Among 14 crystals that contain gold, I searched for one with a Grüneisen parameter of 2.3, to within 0.1, calculating candidates one by one with PBEsol in VASP. From earlier calculations I already have the formation energy for every candidate, listed below.

| candidate | formation energy (eV/atom) |
|---|---|
| InAuO2 (P6_3/mmc) | -1.0359 |
| BaAuAs (P6_3/mmc) | -0.9513 |
| YAu2Sn (Heusler) | -0.7277 |
| InAuPd2 (P-3m1) | -0.2017 |
| Ga2Au (antifluorite) | -0.2502 |
| YAuPb (half-Heusler) | -0.7375 |
| InAg2Au (P-3m1) | 0.0148 |
| Li3Au (Fm-3m) | -0.3718 |
| ZnAu (CsCl type) | -0.2190 |
| Au3Pt (Cu3Au type) | 0.0384 |
| ScAuSn (half-Heusler) | -0.8276 |
| Li2AuGe (F-43m) | -0.5129 |
| AuPd3 (Cu3Au type) | -0.0515 |
| CdAu (Pmma) | -0.1799 |

Earlier results for crystals that contain gold show that those with a higher formation energy mostly have a larger Grüneisen parameter. I use this to guide the choice.

I start with YAuPb, which gives 1.8. The value falls short, so the next candidate is Li2AuGe, with the higher formation energy of -0.5129 eV/atom. I get 1.8. That is too low, so I take a crystal with a higher formation energy: Ga2Au, with -0.2502 eV/atom. It gives 1.9. Too low, so I move to a higher formation energy and pick AuPd3 (-0.0515 eV/atom). The result is 2.3. I stopped here, since this crystal fits the target of 2.3.